We calculate the transverse strain of AlGa6InN8 (Cm) with PBEsol in VASP at several values of the strain along [100] under uniaxial stress until it equals −0.71 % within 0.07 %. The search is restricted to the settings -3, -1.5, +1.5 and +3 %.

Start at −1.5 %, which gives 0.37 %. Because a crystal that is stretched in one direction usually shrinks across it, a value that is too high calls for +3 %. Result: −0.67 %. The target of −0.71 % is met within the tolerance, and the search stops here.